**Screening crystals that contain gallium for a target c-axis lattice thermal conductivity at 300 K**

For 11 crystals that contain gallium I look for a c-axis lattice thermal conductivity at 300 K of 12.29 W/(m K), allowing 1.00 W/(m K). The c-axis lattice thermal conductivity at 300 K is calculated in VASP with r2SCAN, one candidate after another.

From earlier calculations, the candidates have the Debye temperatures shown here.

```
candidate           elastic Debye temperature (K)
GaB2SbAs2 (P3m1)                            461.0
GaIn2As2P (I-4m2)                           295.3
AlGaIn2Sb4 (P-4m2)                          237.8
GaAlAs2 (P-4m2)                             374.9
GaAlN2 (P3m1)                               754.5
AlGaIn2As4 (P-4m2)                          301.3
AlGa2SbAs2 (P3m1)                           328.7
GaAlSb2 (R3m)                               278.8
GaAlAs2 (R3m)                               372.5
GaAlP2 (R3m)                                499.8
Al2GaSbAs2 (P3m1)                           339.9
```

In earlier results for crystals that contain gallium, crystals with a higher Debye temperature mostly had a higher c-axis lattice thermal conductivity at 300 K. I rely on this when picking the next candidate.

1. The first candidate is GaAlAs2 (P-4m2), and its c-axis lattice thermal conductivity at 300 K comes out as 40.75 W/(m K).
2. That is too high, so I turn to a crystal with a lower Debye temperature: AlGaIn2Sb4, whose Debye temperature is 237.8 K. It gives 12.13 W/(m K).

The search is complete after two runs, since this is the crystal sought.